Which of 11 crystals of three elements has a minimum direct gap of 2.19 eV, within 0.20 eV? The minimum direct gap is calculated with HSE06 in VASP 6.6.1, one candidate at a time. The crystal structures were relaxed beforehand with PBE. Each candidate's mean atomic mass is known in advance and listed below.

| candidate | structure | mean atomic mass (u) |
|---|---|---|
| SiSnC2 | P-4m2 | 43 |
| YGaN2 | P3m1 | 47 |
| GaAlN2 | R3m | 31 |
| AlAsO4 | P3_221 | 28 |
| La3YO6 | Pm | 60 |
| Si4GeSn | Imm2 | 51 |
| MgHgS2 | P-4m2 | 72 |
| MgZn3O4 | P-43m | 36 |
| V2Zn2O7 | C2/m | 31 |
| TiSi2O6 | C222 | 22 |
| Hg2As3I | C2/c | 125 |

Among crystals of three elements, earlier results link a higher mean atomic mass to a smaller minimum direct gap in most cases. The search uses this.

First calculated is TiSi2O6: 5.95 eV. Above the target. Next is MgHgS2, whose mean atomic mass is higher at 72 u, giving 2.03 eV. With this result, the crystal sought is found after two runs.